# Finding the pressure that gives HfSi3C4 (P3m1) the mean nearest-neighbour distance we want

At which pressure does HfSi3C4 (P3m1) reach a mean nearest-neighbour distance of 1.880 Å, within 0.003 Å? I worked this out with PET-OMAD-S calculations in UPET. For the setting itself, the options are limited to 0, 5, 10, 15 and 20 GPa.

At 15 GPa, the first result was 1.892 Å.

With the current value too high, and given that pressure usually brings the atoms closer together, the sensible next step was 20 GPa. It produced 1.881 Å.

That was close enough, so the search ended after two runs.